## Finding the pressure that gives CuIrMo2 (Pmm2) a chosen lattice parameter c

This search looks for the pressure at which the lattice parameter c of CuIrMo2 (Pmm2) equals 4.728 Å, to within 0.002 Å. All runs are done with PBEsol in Quantum ESPRESSO. Runs can only be done at 0, 2, 4, 6 and 8 GPa.

The first setting is 0 GPa, and it gives 4.751 Å.

The current result is too high, and pressure usually shortens the lattice parameters. The search therefore continues with 4 GPa, which gives 4.728 Å. That meets the target within the tolerance, so the search finishes with two runs.